Calculations with PBEsol in VASP were run to find the pressure that brought the lattice parameter a of La2AlRuO6 (P4/mmm) to 3.824 Å within 0.002 Å. Runs were restricted to 0, 2.5, 5 and 7.5 GPa.

The first run, at 0 GPa, gave 3.853 Å. The last result was too high. The next setting, 5 GPa, was chosen on the side indicated by the fact that pressure usually shortens the lattice parameters. It gave 3.825 Å. The tolerance was met, and the search ended here.